My question here is simple: what share of Hf replaced by Ti brings the lattice parameter c of HfSiC2 (R3m) to 16.133 Å, give or take 0.040 Å? To find out, I ran PET-MAD-S 1.6+D3(BJ) calculations in UPET. Only the following settings could be computed: 0, 33.3, 66.7 and 100 %.

The first calculation, at 100 %, comes out at 15.864 Å. Because I had started at an extreme setting and fallen short, there was only one direction left to go. I moved to 33.3 % and obtained 16.236 Å. The linear estimate from the last two runs is about 52 %. The nearest setting I can use is 66.7 %, which gives 16.040 Å. No available setting meets the target of 16.133 Å within the tolerance. It sits between the results for 33.3 % and 66.7 %, which are neighbours, and the nearer one is 66.7 % at 16.040 Å. Interpolating linearly between the two puts the target at about 51 %.